A crystal with a set formation energy among crystals that contain platinum

Among 8 crystals that contain platinum, one with a formation energy of -0.215 eV/atom, within 0.009 eV/atom, is sought. Each candidate gets a separate PBEsol calculation in VASP 6.6.1. From earlier calculations, the candidates have the following volumes per atom:

```json
[
  {"candidate": "Cu2PtRh", "structure": "R3m", "volume per atom (Å³)": 13.03},
  {"candidate": "PtTe", "structure": "NiAs type", "volume per atom (Å³)": 21.38},
  {"candidate": "Fe2CoPt", "structure": "Cmmm", "volume per atom (Å³)": 12.24},
  {"candidate": "Al6CoAg4Pt", "structure": "P4/mmm", "volume per atom (Å³)": 14.87},
  {"candidate": "HfPtSn", "structure": "half-Heusler", "volume per atom (Å³)": 22.09},
  {"candidate": "Fe2Co2NiPt", "structure": "Amm2", "volume per atom (Å³)": 11.58},
  {"candidate": "FeNi2Pd2Pt", "structure": "C2", "volume per atom (Å³)": 12.97},
  {"candidate": "Mn3Ni2Pt3", "structure": "P4mm", "volume per atom (Å³)": 13.18}
]
```

Earlier results for crystals that contain platinum show that a larger volume per atom mostly goes with a lower formation energy. This guides the choice.

First calculated is FeNi2Pd2Pt: -0.032 eV/atom. Since the result lies above the target, PtTe comes next, with a larger volume per atom of 21.38 Å³. Its value is -0.214 eV/atom. This crystal fits the target, and no further candidates are needed.